### Searching crystals that contain oxygen for a given Debye temperature

Target: a Debye temperature of 238 K, within 10 K. Candidates: 11 crystals that contain oxygen. Method: MACE-MPA-0 in MACE, one calculation at a time.

Candidates and their known mean atomic mass:

```
candidate  structure  mean atomic mass (u)
Si2N2O          Imm2                    20
YCuSeO           R3m                    62
SiGeN2O         P2_1                    29
Hf2SiGeO8       Cmm2                    49
Rb2Y2S3O          Pm                    58
FeNiO2        P4/mmm                    37
CaCdC2O6      P2_1/c                    27
GeSnO3            Cm                    48
ZnO         P4_2/mnm                    41
MgAs2O6      P-42_1m                    30
TiNbNO3         P2_1                    34
```

Earlier data on crystals that contain oxygen help here. Those with a higher mean atomic mass tend to have a lower Debye temperature. So the mean atomic mass points to the next candidate.

Start with Rb2Y2S3O. Result: 283 K. The last result is too high. So a crystal with a higher mean atomic mass is next: YCuSeO, with 62 u. It gives 243 K. This is the crystal that was sought.